Which thickness of a hydrogen-capped film with (111) faces gives Si (diamond) the wanted ionisation energy

The ionisation energy of Si (diamond) was to be brought to 4.79 eV, within 0.01 eV, by choosing the thickness of a hydrogen-capped film with (111) faces. Each run used RPBE in SIESTA 5.4.2. Runs were possible only at 9.5, 12.6, 15.8 and 18.9 Å.

The first run, at 15.8 Å, gave 4.76 eV. The value was below the target. With a single run the direction was unknown, so a second run followed at 12.6 Å, giving 4.79 eV. The result fell inside the tolerance, so no further runs were made. The search took two runs.